The question is this. At which strain along [110] under uniaxial stress does the Fermi velocity of ZnPtTeSe (P4/mmm) reach 9.78 ×10⁵ m/s, within 0.02 ×10⁵ m/s? We answer it with calculations using PBEsol in the unnamed code. Runs can only be made at -2.4, -1.2, 0, +1.2 and +2.4 %.

Our first run is at +1.2 %. It yields 9.68 ×10⁵ m/s.

We are below the target so far. To learn which way to go, we calculate at 0 % as well, which gives 9.78 ×10⁵ m/s.

This is within the tolerance of the target, so the search ends after two runs.